In this part we want to find the biaxial strain in the (001) plane at which the density of Cr2NiO4 (spinel) reaches 5.392 g/cm³, within 0.007 g/cm³. To answer this we ran calculations with PBEsol in VASP. The calculations could be done at 0, +1.5, +3 and +4.5 % only.

The first run, at 0 %, gives 5.428 g/cm³. So far the value is too high. We know that stretching a crystal usually lowers its density, so the next step was +1.5 %, which gave 5.388 g/cm³. The result at +1.5 %, 5.388 g/cm³, is within the tolerance, so +1.5 % is our answer. The search took two runs.